Which of 10 crystals that contain sulfur has a density of 6.821 g/cm³, within 0.100 g/cm³? We calculate the density one candidate at a time with rev-vdW-DF2 in Quantum ESPRESSO.

The mean atomic mass of each candidate is known beforehand and is shown below.

| candidate | mean atomic mass (u) |
|---|---|
| W2TeSe2S (P3m1) | 114.21 |
| BePbS2 (P3m1) | 70.08 |
| Mo3SnS8 (P-6m2) | 55.25 |
| InPS4 (I222) | 45.67 |
| Mo3Se5S (P3m1) | 79.42 |
| GeBi3SbS7 (P3m1) | 87.15 |
| ReMoS4 (Pmmn) | 68.40 |
| Ga2SeS (P-3m1) | 62.62 |
| Sn2S3 (Pnma) | 66.72 |
| As4TeSeS4 (Imm2) | 63.45 |

In earlier results for crystals that contain sulfur, the ones whose mean atomic mass is higher mostly have a density that is higher, so the mean atomic mass is a useful guide here. To start, we calculate Ga2SeS and get 4.452 g/cm³. Below the target. GeBi3SbS7 has a higher mean atomic mass, 87.15 u, and gives 5.835 g/cm³. That is too low, so a crystal with a higher mean atomic mass is next: W2TeSe2S, whose mean atomic mass is 114.21 u. It gives 9.011 g/cm³. No candidate left to try has a mean atomic mass between 87.15 u and 114.21 u, which is where the results so far and the search rule place the wanted crystal. The search therefore ends without finding it. For reference, the closest value was 5.835 g/cm³, for GeBi3SbS7.